### Locating a wanted transverse speed of sound among crystals of space group P3m1

The task is to find, among 9 crystals of space group P3m1, the one with a transverse speed of sound of 2.061 km/s within 0.060 km/s. Calculations with PET-OMAD-S in UPET treat the candidates one by one. The following table gives the volume per atom of each candidate from earlier calculations.

| candidate | volume per atom (Å³) |
|---|---|
| AlWN2 | 11.024 |
| B3Sb2As | 16.388 |
| In2AsP | 26.795 |
| MgPbAs2 | 28.911 |
| TaVN | 11.740 |
| HfTiWN3 | 10.229 |
| Si3Ge3SnC | 19.750 |
| Zn3Te2Se | 26.110 |
| ZnCdSe2 | 25.191 |

Earlier results for crystals of space group P3m1 show that those with a larger volume per atom mostly have a lower transverse speed of sound. This guides the choice of candidates.

The first result, for B3Sb2As, is 3.665 km/s. The result exceeds the target. The search moves to a larger volume per atom and takes MgPbAs2 (28.911 Å³), which gives 1.646 km/s. By a linear estimate, the target corresponds to a volume per atom of about 26.337 Å³. Of the candidates left, Zn3Te2Se with 26.110 Å³ comes closest and returns 2.088 km/s. The search ends here, after three runs, with this crystal as the answer.